Calculations with PBEsol in VASP 6.6.1 are run on one candidate at a time to find which of 11 crystals of space group Pnma has a band gap of 0.47 eV, within 0.10 eV. Structures come from an earlier relaxation with PBE.

The mean atomic mass of each candidate is already known and is listed below.

| candidate | mean atomic mass (u) |
|---|---|
| SrCaGe | 67 |
| NaCaAsO4 | 29 |
| PbCO3 | 53 |
| TiPtSi | 90 |
| TiSO5 | 23 |
| HfPtSi | 134 |
| SnSeO5 | 40 |
| ZrPtSi | 105 |
| SnAs2S4 | 57 |
| PtGe | 134 |
| TiO2 | 27 |

In crystals of space group Pnma, as earlier results show, a smaller band gap mostly accompanies a higher mean atomic mass. The search uses this as a guide. A first calculation, for TiO2, gives 2.88 eV. Above target. Next is TiPtSi, whose mean atomic mass is higher, at 90 u. It returns 0.00 eV. Drawing a straight line through the last two points gives a mean atomic mass of roughly 80 u. Nearest among the rest is SrCaGe (67 u), yielding 0.42 eV. The search ends with this crystal, which meets the target after three runs.